Screening crystals of four elements for a set elastic constant C13

Candidate by candidate, SevenNet-0 calculations in SevenNet test 11 crystals of four elements for an elastic constant C13 within 6.00 GPa of 25.61 GPa. From earlier calculations, the volume per atom of each candidate is known. The values are as follows.

```
candidate	volume per atom (Å³)
ScAlAg2O4 (P-3m1)	12.8
TaNbSiC (R3m)	14.2
Al4GaInN6 (P3m1)	11.7
Zr3Ni2PdSi3 (P3m1)	17.8
ZnAg2PbS4 (I-42m)	24.3
Mg3TeSeS (P3m1)	27.9
TiPdRu2Si2 (P-6m2)	13.8
Na2TaNbSe6 (R3)	25.8
Ti2RuBiO6 (R3)	11.7
TaNbMoP3 (R3)	15.5
ZrHf3Mo2N6 (R3)	11.3
```

In earlier results for crystals of four elements, candidates whose volume per atom is larger mostly have an elastic constant C13 that is lower. This guides which one the search tries. First up is Ti2RuBiO6, yielding 105.01 GPa. Too high. We turn to Zr3Ni2PdSi3, whose volume per atom is larger at 17.8 Å³, and obtain 127.21 GPa. The value for Zr3Ni2PdSi3 moves the wrong way. Other factors besides the volume per atom are at work, so we keep searching. To bring the value down, we try Mg3TeSeS, with a volume per atom of 27.9 Å³, which is larger. It returns 26.50 GPa. That matches the target of 25.61 GPa, and the search ends after three runs.